What biaxial strain in the (0001) plane puts the density of Ba2TaBiO6 (R-3) at 7.560 g/cm³? Within 0.010 g/cm³ is good enough. We try settings one by one with vdW-DF2 in SIESTA. Runs are possible at -3, -2, -1 and 0 %. That's the full list.

We start at 0 %. That gives 7.349 g/cm³. Our value is too low. Because stretching a crystal usually lowers its density, the next step is -1 %. It gives 7.429 g/cm³. The straight line through the last two results reaches the target near -2.6 %. So next is -3 %, the closest we have. That gives 7.566 g/cm³. That is within the tolerance. We stop here.

Here are all the runs, in the order we made them.

```
strain (%)	density (g/cm³)
0	7.349
-1	7.429
-3	7.566
```